## Crystals of four elements screened for mean nearest-neighbour distance

The question is which of 10 crystals of four elements has a mean nearest-neighbour distance of 2.5584 Å, within 0.0200 Å. I calculated the mean nearest-neighbour distance for one candidate at a time, with PBEsol in GPAW 26.7.0.

The candidates and their known mean atomic mass:

```
candidate    structure  mean atomic mass (u)
NaScTi2O6       P4/mmm                 25.97
TaWSi2Ge2           Cm                 94.37
Zr3CuPd3Si2      P-62m                 79.18
LaCoPtSi2        I-4m2                 89.82
CaHf2PbO6       P4/mmm                 70.03
MgCd5Te3Se3       P3m1                100.51
ZrTiMo2C4         C2/m                 47.38
BaNiTeS           Pmm2                 88.92
Mn3GaCo3Pb        P4mm                 77.32
TaW3Si7Ge         Imm2                 83.47
```

Earlier results tell us something about crystals of four elements. When the mean atomic mass is higher, the mean nearest-neighbour distance is mostly larger too. I relied on that. The search began with TaWSi2Ge2. That gives 2.6499 Å. The value is too high. Next came TaW3Si7Ge, with a lower mean atomic mass of 83.47 u. That gives 2.6169 Å. Joining the last two results with a straight line, the target falls at a mean atomic mass of about 64.15 u. Of the remaining crystals, CaHf2PbO6 is closest, at 70.03 u. It gives 2.2188 Å. A straight line through the last two points suggests a mean atomic mass of about 81.50 u. So I took Zr3CuPd3Si2, at 79.18 u, the closest remaining match. That gives 2.5568 Å. That matches the target of 2.5584 Å. The search ends with this crystal, after four runs.